Among 9 crystals of space group I-4m2, I looked for one with an effective electron mass of 0.069 mₑ to within 0.005 mₑ, running PBEsol in the unnamed plane-wave code on one candidate after the other.

For each candidate, the band gap from earlier calculations is as follows.

<table>
<tr><th>candidate</th><th>band gap (eV)</th></tr>
<tr><td>Cd5TeSe4</td><td>0.4</td></tr>
<tr><td>Mg2Zn2CdSe5</td><td>1.4</td></tr>
<tr><td>Al2CuAsSe2</td><td>0.7</td></tr>
<tr><td>Zn5TeS4</td><td>1.0</td></tr>
<tr><td>Mg2Zn2CdTe5</td><td>1.3</td></tr>
<tr><td>Al2GaSb2P</td><td>0.3</td></tr>
<tr><td>Ti2SiGeO8</td><td>2.8</td></tr>
<tr><td>Ga3In2N5</td><td>0.5</td></tr>
<tr><td>Mg2Zn2CdS5</td><td>2.0</td></tr>
</table>

For crystals of space group I-4m2, earlier results link a larger band gap to a larger effective electron mass in most cases. This is used to pick the next candidate.

1. I started with Mg2Zn2CdTe5 and got an effective electron mass of 0.115 mₑ.
2. Too high. The next candidate is Zn5TeS4, whose band gap is smaller at 1.0 eV, and it gives 0.146 mₑ.
3. The value for Zn5TeS4 went away from the target despite its band gap, so that property alone does not settle it. The search goes on from here. To bring the value down, the next candidate has a smaller band gap: Ga3In2N5 (0.5 eV). The result is 0.068 mₑ.

That matches the target within the tolerance, so the search stops with this crystal.